TaW (Cmmm): setting the volume per atom by strain along [100] under uniaxial stress

This entry tracks a search over strain along [100] under uniaxial stress for TaW (Cmmm). The target is a volume per atom of 17.45 Å³ within 0.02 Å³, and each run uses RPBE in Quantum ESPRESSO 7.5. Only -3, -1.5, 0, +1.5 and +3 % are available as settings for the runs.

The search starts at 0 %, which gives 17.27 Å³. Because stretching a crystal usually gives it more volume, a value that is too low means stepping toward +1.5 %. Result: 17.35 Å³. Fitting a straight line to the last pair of runs points to about +3.4 %. At +3 %, the nearest setting on offer, the result is 17.44 Å³. That is within tolerance, so the search stops here.

For reference, here are the runs above in the sequence they were carried out.

\begin{tabular}{lr}
\hline
strain (\%) & volume per atom (Å³) \\
\hline
0 & 17.27 \\
1.5 & 17.35 \\
3 & 17.44 \\
\hline
\end{tabular}